To locate the pressure that brings the lattice parameter b of VMo3SeS7 (Cm) to 3.111 Å (tolerance 0.003 Å), we carried out a series of PBE+D3(BJ) calculations with the unnamed plane-wave code. Calculations are available only at the following settings: 0, 2, 4 and 6 GPa.

The search started at 0 GPa with a result of 3.164 Å.

It is known that pressure usually shortens the lattice parameters. As the value so far was too high, the search moved to 2 GPa, where the result was 3.145 Å.

Drawing a straight line through the two most recent runs gives an estimate of about 5.6 GPa. The nearest setting available is 6 GPa, which yields 3.112 Å.

The result is within the tolerance, so no further runs were required.